### Finding the biaxial strain in the (001) plane that gives Si4Sn (I-4m2) a wanted strain normal to the plane

We want the strain normal to the plane of Si4Sn (I-4m2) to come to -1.556 %, within 0.200 %, by changing the biaxial strain in the (001) plane. Calculations with PBEsol in CP2K 2026.2 show when it does. Only the settings -2, -1, +1 and +2 % are available for runs.

A first run at -1 % gives 0.813 %. So far the result is too high. We know that a crystal that is stretched in a plane usually gets thinner across it, so we move to +2 % and get -1.688 %. This meets the target within the tolerance, and the search ends.